Among 16 crystals that contain nickel, we look for a density of 9.15 g/cm³, within 0.40 g/cm³. Calculations with SevenNet-l3i5 in SevenNet test the candidates one after another.

The table lists the known mean atomic mass of each candidate:

```
candidate	mean atomic mass (u)
Fe3Co10Ni (P3m1)	58.25
Ni4Pt2Si3 (Amm2)	78.80
CoNi6Pt (P4/mmm)	75.77
NiPt2Sn (P4/mmm)	141.89
NiAu (R-3m)	127.83
LuNiBi (half-Heusler)	147.55
NiRuGe4 (R-3m)	75.05
MnCoNi3Pt3 (P4mm)	109.40
Fe3NiP4 (Pm)	43.77
KNi2Se2 (I4/mmm)	62.89
MnNiTe2 (R-3m)	92.21
Ni2HgSi (P4/mmm)	86.52
Al5Ni (P4/mmm)	32.27
Ni3Pd2RuSi3 (Amm2)	63.80
Ni2Si (antifluorite)	48.49
MnNiGe (P6_3/mmc)	62.09
```

A rule from earlier results applies to crystals that contain nickel. Those with a higher mean atomic mass mostly have a higher density. So the mean atomic mass guides the choice.

For CoNi6Pt, the first candidate, the calculation gives 10.94 g/cm³. Above target, so the search turns to a lower mean atomic mass. Fe3Co10Ni has 58.25 u and gives 9.33 g/cm³. Close enough. This is the crystal with a result near 9.15 g/cm³, and no more candidates are needed.